# Adjusting pressure to reach a target mean nearest-neighbour distance in CuAg2Sn (P3m1)

Calculations at the MACE-MPA-0 level in MACE are used here to find at which pressure the mean nearest-neighbour distance of CuAg2Sn (P3m1) equals 2.766 Å, within 0.003 Å. At present, the calculations can be carried out at 0, 2, 4, 6 and 8 GPa only.

At 4 GPa, the first result is 2.747 Å.

Our value at this stage is too low, and pressure usually brings the atoms closer together. The next setting is therefore 0 GPa, with a result of 2.782 Å.

Using a straight line through the two latest results gives about 1.8 GPa, and the run at 2 GPa, the nearest setting, gives 2.764 Å.

Being within the tolerance, this result concludes the search.